The goal is the strain along [0001] under uniaxial stress at which In2SbP (R3m) has a transverse strain of −0.200 %, to within 0.040 %. Each run uses vdW-DF-cx in SIESTA. Runs are possible only at -1.5, -0.75, +0.75 and +1.5 %.

A first calculation at −1.5 % gives 0.392 %. The value so far is too high. Since a crystal that is stretched in one direction usually shrinks across it, the next setting is +0.75 %. It gives −0.189 %. This is within the tolerance. The search ends.